# Determination of the strain along [0001] under uniaxial stress at which MoN (P6_3mc) attains a prescribed mean nearest-neighbour distance

This problem asks for the strain along [0001] under uniaxial stress that brings the mean nearest-neighbour distance of MoN (P6_3mc) to 2.140 Å, within 0.001 Å. Each run is a PBEsol calculation in VASP. A run may be performed at each of the settings 0, +1.2, +2.4 and +3.6 %, but at no other setting.

At 0 %, the first calculation yields 2.134 Å. With the value too low, the choice of the next setting follows from physics: stretching a crystal usually moves its atoms apart. The run at +1.2 % gives 2.140 Å. The result agrees with the target of 2.140 Å within the tolerance, so the search is complete after two runs.